Suppose we need the mean nearest-neighbour distance of Co (hcp) to be 2.424 Å, to within 0.002 Å. At which pressure does that happen? Calculations with PBEsol in Quantum ESPRESSO 7.5 can tell us. Before you choose, check which settings are available. The calculations exist only for 0, 2.5, 5, 7.5 and 10 GPa.

As a first run, we take 7.5 GPa. This gives 2.415 Å.

So far the value is too low. Since pressure usually brings the atoms closer together, the next setting should lie on the side this points to, so we try 2.5 GPa. It gives 2.431 Å.

Using a straight line through the two latest results, the estimate is about 4.7 GPa. The closest setting we can use is 5 GPa, and it yields 2.423 Å.

Here the result matches the target of 2.424 Å within the tolerance, and the search ends.